How the biaxial strain in the (100) plane sets the volume per atom of Ti4CN3 (Cmmm)

Using VASP with PBEsol, we search for the biaxial strain in the (100) plane at which the volume per atom of Ti4CN3 (Cmmm) equals 9.58 Å³ to within 0.01 Å³. For this question, results are available only for -1, -0.5, 0, +0.5 and +1 %.

The first run, at 0 %, gives 9.45 Å³.

We know that stretching a crystal usually gives it more volume. With the current value too low, this points to +0.5 % as the next setting, and the run there gives 9.52 Å³.

A linear estimate from the last two runs points to about +0.93 %. The nearest setting we can use is +1 %, and it gives 9.58 Å³.

With this, the target of 9.58 Å³ is met within the tolerance, and we stop.